Matching a prescribed Fermi velocity within a set of crystals that contain sulfur

Calculations with PBE in Quantum ESPRESSO 7.5 are used, one candidate at a time, to find which of 14 crystals that contain sulfur has a Fermi velocity of 5.03 ×10⁵ m/s to within 0.30 ×10⁵ m/s.

Values of the mean nearest-neighbour distance, known from earlier calculations, are collected below for all candidates.

```
candidate  structure  mean nearest-neighbour distance (Å)
AsS        rock salt                                 2.68
CdCuS2           R3m                                 2.36
InAuS2          C2/m                                 2.60
GaS        rock salt                                 2.64
TiFeS2         P-3m1                                 2.43
Ti2SeS          Imm2                                 2.53
LiGaTeS         P3m1                                 2.66
NaVS2           R-3m                                 2.56
MnCuS2          R-3m                                 2.49
ZrSbS2          Pmm2                                 2.69
Hf2SN           Pmm2                                 2.41
InS        rock salt                                 2.84
NaVS2          P-3m1                                 2.56
Nb2SeS         P-6m2                                 2.55
```

The choice of the next candidate draws on earlier results for crystals that contain sulfur: there, a larger mean nearest-neighbour distance mostly accompanies a higher Fermi velocity.

1. For TiFeS2, the first candidate, the Fermi velocity comes out as 2.49 ×10⁵ m/s.
2. With the value too low, Ti2SeS follows, having a larger mean nearest-neighbour distance of 2.53 Å. It gives 2.16 ×10⁵ m/s.
3. The result for Ti2SeS moved away from the target, against the rule of thumb, so mean nearest-neighbour distance is not all that counts. The search continues. To bring the value up, the next candidate is LiGaTeS, whose mean nearest-neighbour distance is larger at 2.66 Å. The result is 4.78 ×10⁵ m/s.

This crystal is therefore the one that was sought.